The question is which biaxial strain in the (001) plane brings the volume per atom of NiCuRu2 (Pmmm) to 12.53 Å³ within 0.02 Å³. I calculate this with PBEsol in GPAW. The available settings are -1.5, 0, +1.5 and +3 %, and I have no runs between them.

My first run is at 0 % and yields 12.23 Å³. Because stretching a crystal usually gives it more volume and the current value is too low, the next setting to try is +3 %. It gives 12.54 Å³. That is close enough to the target of 12.53 Å³, and the search ends here.